### The strain along [1-100] under uniaxial stress at which Ba3SrNb2O9 (P6_3/mmc) attains a given transverse strain

A search was made for the strain along [1-100] under uniaxial stress at which the transverse strain of Ba3SrNb2O9 (P6_3/mmc) equals 0.22 % to within 0.05 %, using PBEsol as implemented in VASP 6.6.1. Calculations are available only at -1.5, -0.75, +0.75 and +1.5 %, so the search is confined to these settings.

A first run at +1.5 % produces −0.45 %. Because a crystal that is stretched in one direction usually shrinks across it, a result that is too low points to the side of the range where +0.75 % lies, and the run at that setting gave −0.22 %. The straight line connecting the two latest results crosses the target at about −0.68 %, and the nearest available choice, −0.75 %, gives 0.24 %. This lies within the tolerance, and the search ended there.